Which of 11 crystals that contain iron has a net spin moment per atom of 0.286 μB, within 0.060 μB? The net spin moment per atom is calculated for one candidate at a time, with PBEsol in VASP. The calculations use structures that had previously been relaxed with PBE. Earlier calculations give the density of states near the Fermi level for each candidate, as shown below.

```
candidate          DOS within 0.2 eV of the Fermi level (states/eV per atom)
Fe3Co2 (R-3m)                                                           0.80
Sc2FeRuO6 (R3)                                                          0.58
FeB (Pnma)                                                              0.81
NaFe2As2 (I4/mmm)                                                       0.78
FeCoB2 (Pmn2_1)                                                         0.62
Fe2Ni2N (P4/mmm)                                                        0.91
HfFeCo3Ni3 (P4mm)                                                       0.84
Ti4CrFe2Ir (R3m)                                                        0.62
FeNi (R-3m)                                                             0.92
TiFe2BiO6 (R3)                                                          0.78
GaFe2Ag4Si (R-3m)                                                       1.10
```

For crystals that contain iron, earlier results indicate that a higher density of states near the Fermi level mostly goes with a larger net spin moment per atom, and the choice of candidates is guided by this.

The calculation for NaFe2As2, the first candidate, yields 0.513 μB. The value is above the target, which points to a lower density of states near the Fermi level. Accordingly, FeCoB2 (density of states near the Fermi level 0.62 states/eV per atom) is calculated and gives 0.276 μB. The result falls within the tolerance, and the search among the crystals stops here after two runs.